### Screening crystals of space group C2/m for a chosen formation energy

I looked among 12 crystals of space group C2/m for a formation energy of -0.502 eV/atom, within 0.050 eV/atom. The formation energy was calculated for one candidate after another, with PBE in GPAW. The known mean atomic mass of the candidates is as follows.

| candidate | mean atomic mass (u) |
|---|---|
| Ni5Se8 | 71.17 |
| Zr2HfTiS8 | 55.44 |
| Zr4V4ReW3 | 108.87 |
| MgZn2SnO4 | 42.22 |
| Zr2HfWS8 | 66.77 |
| Bi4PBrO4 | 101.08 |
| MgAg2SnSe4 | 84.33 |
| Mg9Zn2CdO12 | 27.25 |
| Cd2SeS | 83.96 |
| Mn2Al6Cu3Re | 54.05 |
| NaAg4Br5 | 85.40 |
| Nb2As3P | 73.59 |

For crystals of space group C2/m, earlier results indicate that a higher mean atomic mass mostly goes with a higher formation energy, and I chose the candidates with this in mind.

For the first candidate, MgZn2SnO4, the formation energy is -1.429 eV/atom.

Too low, so I looked for a higher mean atomic mass and took Nb2As3P (73.59 u). The result is -0.577 eV/atom.

Since the result is too low, the next candidate has a higher mean atomic mass. I chose MgAg2SnSe4 (84.33 u), which gives -0.437 eV/atom.

A straight line through the last two results puts the target at a mean atomic mass of about 79.34 u. Of the remaining candidates, Cd2SeS comes nearest, at 83.96 u. It gives -0.496 eV/atom.

I therefore take this crystal as the answer to the search, after four runs in total.